This brief looks for the biaxial strain in the (110) plane at which GaCuS2 (I-42d) has a band gap of 2.20 eV, to within 0.01 eV. The calculations use B1WC and are run with VASP. These calculations start from structures that had already been relaxed with HSE06. For reference, the available settings are -3.6, -2.4, -1.2 and 0 %, and no others.

Starting at 0 %, the calculation gives 2.02 eV. Since the first run already used the outermost setting and fell short, only one side of the range is left to try. With -1.2 %, the value comes out at 2.07 eV. A straight line through the last two runs reaches the target at about -4.3 %. The nearest available setting is -3.6 %, which gives 2.20 eV. This lies within the tolerance, so the search ends after three runs.